We look for the shear strain between [110] and [001] that gives BeTe (zinc blende) a minimum direct gap of 4.3 eV, to within 0.1 eV. Each run is an r2SCANh calculation in VASP. For this search, the available settings are 0, +2.25, +4.5 and +6.75 %. Values in between cannot be calculated.

The first run, at 0 %, gives 4.6 eV.

The first run used the setting at one end of the range. Its result was too high. Only settings on one side remain, so +4.5 % comes next. It gives 4.1 eV.

Next comes a linear estimate. The last two runs point to about +2.7 %. At +2.25 %, the closest setting, the result is 4.3 eV.

The result matches 4.3 eV within the tolerance. We stop here.